# Determination of the pressure at which K2Te (antifluorite) reaches a specified elastic constant C12

The aim is to determine the pressure for which K2Te (antifluorite) attains an elastic constant C12 of 29.79 GPa, within a tolerance of 1.00 GPa. The calculations are carried out in Quantum ESPRESSO with PBEsol. Calculations are available only at the following settings: 0, 1.5, 3 and 4.5 GPa.

At 3 GPa, the initial calculation yields 22.84 GPa. Being too low, this value calls for a second run, since the direction cannot be inferred from one point. At 1.5 GPa the result is 16.86 GPa. A straight line through the last two runs reaches the target at about 4.7 GPa. The nearest available setting is 4.5 GPa, which gives 29.14 GPa. The deviation from the target is within the tolerance, and the search stops here.

The runs described above are listed below in the order in which they were carried out.

\begin{tabular}{lr}
\hline
pressure (GPa) & C12 (GPa) \\
\hline
3 & 22.84 \\
1.5 & 16.86 \\
4.5 & 29.14 \\
\hline
\end{tabular}